A screen of crystals of space group F-43m for a chosen bulk modulus

Goal: a bulk modulus of 206 GPa, within 4 GPa. Candidates: 10 crystals of space group F-43m. Method: SevenNet-0 in SevenNet, one candidate per run. From earlier calculations, the volume per atom of each candidate is known:

```
candidate   volume per atom (Å³)
Cd4SiSnO8                  13.35
V4FeS8                     17.01
BaNaHfNbO6                 13.91
BeFeNiSi                    9.71
BaSrTiNbO6                 13.37
ScHfCo4                    13.45
CrFeCoGe                   11.65
ZrSiO4                     23.99
TaCoW2                     15.30
LiYRhSb                    18.55
```

In crystals of space group F-43m, volume per atom and bulk modulus mostly move in opposite directions: a larger volume per atom goes with a lower bulk modulus. Earlier results show this, and we use it here.

First candidate: BaNaHfNbO6. Result: 168 GPa. Below the target. Next candidate: CrFeCoGe, with a smaller volume per atom of 11.65 Å³. Result: 204 GPa. So this is the crystal we were looking for.